The question here: at what share of Te replaced by Se does the maximum zone-centre vibration frequency of CdTe (zinc blende) reach 220 cm⁻¹, within 1 cm⁻¹? We answer it with bond-order calculations in LAMMPS 22 Jul 2025. In this set of calculations, runs are possible at 0, 25, 50, 75 and 100 % and nowhere in between.

The first run, at 25 %, gives 204 cm⁻¹.
Too low so far. A second run at 0 %, to learn the direction, gives 185 cm⁻¹.
Going by a straight line through the two latest runs, the target sits at about 46 %. We run at 50 % and obtain 218 cm⁻¹.
Closer, but short of the target, so the next run is at 75 %, a bit further. Result: 223 cm⁻¹.
Neither 50 % nor 75 % gives a result within the tolerance, although the target of 220 cm⁻¹ lies between them. Of the two, 50 % comes closest with 218 cm⁻¹. Drawing a straight line between the two results, we would reach the target at about 60 %.